At what strain along [110] under uniaxial stress does the uniaxial stress of TiAl3 (I4/mmm) reach −5.6 GPa, within 0.5 GPa? We answer this with PBEsol calculations in VASP. Keep the available settings in mind. They are -2, -1, +1 and +2 %, and nothing in between.

Our first setting is +2 %. It gives 5.0 GPa. The last value was too high. Since more stretching needs more tensile stress, the right move is toward −1 %. The result there is −2.8 GPa. A straight line through the last two runs reaches the target at about −2.1 %. The nearest available setting is −2 %. It gives −5.9 GPa. This is close enough to the target of −5.6 GPa, and we stop after three runs.